# Finding the share of Ti replaced by Zr that gives TiSeS (single layer) a desired lattice parameter a

We ask at which share of Ti replaced by Zr the lattice parameter a of TiSeS (single layer) reaches 3.6278 Å, within 0.0100 Å, and answer this with PBEsol calculations in GPAW. Runs are available at 0, 25, 50, 75 and 100 % and at no other settings.

The first run, at 0 %, gives 3.4105 Å. Because the first run was already at a limit of the range and came out too low, the remaining choices all fall on one side. 50 % was next in line and produced 3.5438 Å. Following a straight line through the two most recent runs, we expect the target around 82 %. At 75 %, the nearest available setting, we obtain 3.6237 Å. This is within the tolerance of the target value, so the search ends here after three runs.